### Locating the thickness of a hydrogen-capped film with (110) faces at which SnC (zinc blende) attains a given band gap

Using PBEsol in SIESTA, we determined the thickness of a hydrogen-capped film with (110) faces required for the band gap of SnC (zinc blende) to equal 3.1 eV within 0.1 eV. The structures were not relaxed in this step but had already been optimised with r2SCAN. Runs are available at 3.6, 5.3, 7.1 and 8.9 Å and at no other settings.

The search started at 5.3 Å, where the value obtained was 2.3 eV. The result lies below the target. To establish the trend, a second point was calculated at 3.6 Å, giving 3.1 eV. The result is within the tolerance, and no further runs were needed. In total the search took two runs.